Which of 11 crystals of space group R3m has a volume per atom of 33.4 Å³, within 0.8 Å³? To answer this, candidates are calculated one after another using PET-OMAD-S in UPET.

The mean atomic mass is already known for every candidate and is listed below.

| candidate | mean atomic mass (u) |
|---|---|
| TiVMoC2 | 43.76 |
| ZnCd4Te5 | 115.30 |
| Ge4PbTe2Se3 | 98.98 |
| Pb4Te2SeS | 149.38 |
| MgCdS2 | 50.21 |
| SiGe2Sn5 | 95.86 |
| Si7C | 26.08 |
| Ta2Nb2C3 | 83.39 |
| NaBS2 | 24.48 |
| ZnCd3SeS3 | 72.22 |
| HgCdTe2 | 142.05 |

Previous results show a tendency, within crystals of space group R3m, for a higher mean atomic mass to go with a larger volume per atom. This informs the order in which candidates are examined.

Starting with Si7C gives a volume per atom of 17.4 Å³. With the value below the target, a candidate with a higher mean atomic mass is needed, and Ge4PbTe2Se3 (98.98 u) gives 24.7 Å³. This is too low, so a crystal with a higher mean atomic mass comes next: HgCdTe2, whose mean atomic mass is 142.05 u. It gives 34.4 Å³. This is too high, so a crystal with a lower mean atomic mass comes next: ZnCd4Te5, whose mean atomic mass is 115.30 u. It gives 33.0 Å³. The result is within tolerance of the target, which identifies this as the crystal sought.